### Finding a wanted Young's modulus among crystals of space group Cmc2_1

The search covers 11 crystals of space group Cmc2_1, with the goal of a Young's modulus of 156.4 GPa to within 6.0 GPa. Candidates are calculated one by one with SevenNet-l3i5 as implemented in SevenNet 0.13.0.

For each candidate, the mean nearest-neighbour distance has already been calculated. These values are given in the table that follows.

| candidate | mean nearest-neighbour distance (Å) |
|---|---|
| Hf3CoNiSi3 | 2.4513 |
| MgZnCdS2O | 2.2462 |
| BaSrCdP2 | 2.8732 |
| Ag2SiSe3 | 2.4027 |
| YTaO4 | 2.0153 |
| Si2P2O | 1.8959 |
| Ca2Nb2O7 | 2.0065 |
| BaSrZnP2 | 2.7513 |
| InB2N3 | 1.6685 |
| BaSrHgP2 | 2.8339 |
| BaCa2As2 | 3.0239 |

For crystals of space group Cmc2_1, earlier results show a general trend: where the mean nearest-neighbour distance is larger, the Young's modulus is mostly lower. This trend guides the choice.

The first candidate is BaSrCdP2, whose Young's modulus comes out as 53.1 GPa. This is too low, so the next candidate should have a smaller mean nearest-neighbour distance: YTaO4, with 2.0153 Å. It gives 158.6 GPa. That result is within the tolerance, so this is the crystal that was sought.